## Status of the search among films that contain nitrogen for a wanted electron affinity

My aim is a crystal among 13 films that contain nitrogen with an electron affinity of 2.575 eV, give or take 0.200 eV. I run r2SCAN calculations in GPAW for one candidate after another.

I start from earlier calculations, which give the band gap for every candidate:

```
candidate,crystal structure,film,band gap (eV)
CsCN(010),Amm2,14.4 Å,4.8
TaNO(001),P2_1/c,5.2 Å,2.2
AlN(110),zinc blende,20.1 Å,3.4
YScInN3(010),Imm2,9.5 Å,1.7
Sr4CoCuN4(100),C2/m,18.6 Å,0.2
CaCd2C3N6(010),C2/m,16.0 Å,2.9
BN(10-10),wurtzite,6.6 Å,4.8
KH2N(100),P4_2/ncm,9.9 Å,2.6
YN(110),rock salt,10.3 Å,0.9
Ge2N2O(110),Cmc2_1,9.8 Å,2.5
Ge3N4(0001),P6_3/m,4.6 Å,0.7
In3AsPN(11-20),P3m1,7.9 Å,0.8
Sn3N4(0001),P6_3/m,5.2 Å,0.2
```

I used a trend from earlier results for films that contain nitrogen. Those with a larger band gap mostly have a smaller electron affinity.

I started with Ge2N2O(110). Its electron affinity comes out as 4.251 eV.

Above target, so the next candidate is AlN(110), with a larger band gap of 3.4 eV. It gives 2.472 eV.

I therefore ended the search here, since this is the crystal I set out to find.